To find the biaxial strain in the (0001) plane at which the band gap of LiTi2BiO6 (R3) comes to 2.832 eV within 0.009 eV, we ran PBE calculations in Quantum ESPRESSO. All calculations started from structures that had been relaxed with r2SCAN. The possible settings were -2, -1, 0, +1 and +2 %, and runs were restricted to these.

Starting at 0 %, we obtained 2.780 eV. Too low. With only one point the direction was unclear, so we ran a second calculation at -2 %, which gave 2.689 eV. The last two runs, joined by a straight line, pointed to about +1.1 %. The next run was at +1 %, the nearest available setting, and gave 2.835 eV. This was within the tolerance, so the search ended after three runs.